## Which biaxial strain in the (100) plane brings the density of CuPt (C2) to a set value?

At which biaxial strain in the (100) plane does the density of CuPt (C2) reach 15.88 g/cm³, within 0.03 g/cm³? You answer this with PET-OMat-S calculations in UPET. You can run the calculation only at -3.6, -2.4, -1.2 and 0 %.

A first calculation at 0 % gives 15.44 g/cm³.

The current value is too low. From physics we know that stretching a crystal usually lowers its density, so -1.2 % is the sensible next choice. It yields 15.65 g/cm³.

A straight line through the last two runs reaches the target at about -2.5 %. The nearest available setting is -2.4 %, which gives 15.87 g/cm³.

The value is within the tolerance, and the search ends after three runs.